The task is to find the biaxial strain in the (0001) plane that brings the density of TiPtMo2S8 (P3m1) to 5.26 g/cm³, within 0.02 g/cm³, with PBE+D3(BJ) calculations in VASP. No settings other than -2, -1, 0, +1 and +2 % were accessible to the calculations.

Starting at -2 %, the result is 5.58 g/cm³. The value so far is too high. Since stretching a crystal usually lowers its density, the next setting is -1 %, which gives 5.49 g/cm³. A straight line through the last two runs reaches the target at about +1.6 %. The nearest available setting, +2 %, gives 5.25 g/cm³. This falls within the tolerance, which concludes the search.